**A crystal with a set volume per atom among crystals of space group Cm**

Looking among 13 crystals of space group Cm for a volume per atom of 13.58 Å³ within 0.60 Å³. Volume per atom is calculated for one candidate at a time, with PET-OMat-S in UPET. Mean atomic mass is known for all candidates and listed here:

| candidate | mean atomic mass (u) |
|---|---|
| Si9SnC2 | 33.0 |
| GaInAsN | 68.4 |
| Al4In2P5N | 42.2 |
| Si4Ge3SnPbC3 | 57.7 |
| Nb8As3P5 | 70.2 |
| Zn3CdTe4 | 102.4 |
| Y2Sc3InAs6 | 73.1 |
| La3YO6 | 60.2 |
| Zn3Ga3SbAs2S3 | 64.4 |
| Y3Sc2In3N8 | 50.8 |
| Mg2Zn2SeS3 | 44.3 |
| Cd4Te3Se | 113.9 |
| Al3Ga3Sb2As3P | 65.8 |

The choice is guided by earlier results for crystals of space group Cm: where the mean atomic mass is higher, the volume per atom is mostly larger.

First candidate: La3YO6, volume per atom 15.91 Å³.

The result is too high, so Y3Sc2In3N8 follows, its mean atomic mass lower at 50.8 u. Result 13.31 Å³.

This is the crystal sought, found after two runs.